Which of 14 crystals that contain arsenic has a minimum direct gap of 1.00 eV, within 0.06 eV? Calculations with mBJ in VASP answer this, one candidate at a time. It should be said that the structures were not relaxed in these calculations but had been relaxed beforehand with r2SCAN. Each candidate's mean atomic mass is known beforehand, as the following table shows.

| candidate | mean atomic mass (u) |
|---|---|
| Al3CuAs2Se2 (P-4m2) | 57 |
| GaInAs2 (Aem2) | 84 |
| Y2Mg3As4 (P-43m) | 61 |
| GaAs (zinc blende) | 72 |
| RuAs2 (Pnnm) | 84 |
| ScPdAs (half-Heusler) | 75 |
| Al5Ga3As8 (Cm) | 59 |
| Mg3As2 (P-3m1) | 45 |
| InCdAsS (R3m) | 84 |
| Ga3AlAs4 (P-43m) | 67 |
| BaAgAs (P6_3/mmc) | 107 |
| MgAg2HgAs2S6 (P1) | 65 |
| Ga3In4Sb4As3 (Cm) | 99 |
| Bi3AsTe5Se (Cm) | 142 |

Earlier results for crystals that contain arsenic show that those with a higher mean atomic mass mostly have a smaller minimum direct gap. This guides the choice among the candidates. A first calculation, for Ga3In4Sb4As3, gives 0.42 eV. To raise the result, a crystal with a lower mean atomic mass is chosen, namely GaAs at 72 u, and it yields 1.54 eV. Since the result exceeds the target, we turn to a higher mean atomic mass and take RuAs2, with 84 u, which gives 1.02 eV. This meets the target 1.00 eV within the tolerance, and the search among the crystals concludes after three runs.